We look for the share of P replaced by As at which TaNbP2 (Cm) has a lattice parameter a of 11.913 Å. A deviation of up to 0.020 Å is accepted. The calculations use r2SCAN in GPAW. We can run calculations at the following settings only: 0, 16.7, 50, 83.3 and 100 %.

The first run is at 16.7 %. It gives 11.967 Å. This value is too high. One run does not show which way to go. A second run is therefore made at 83.3 %. It gives 12.208 Å. A straight line through the last two runs reaches the target at about 2 %. The nearest available setting is 0 %. It gives 11.910 Å. The result falls inside the tolerance. The search is complete.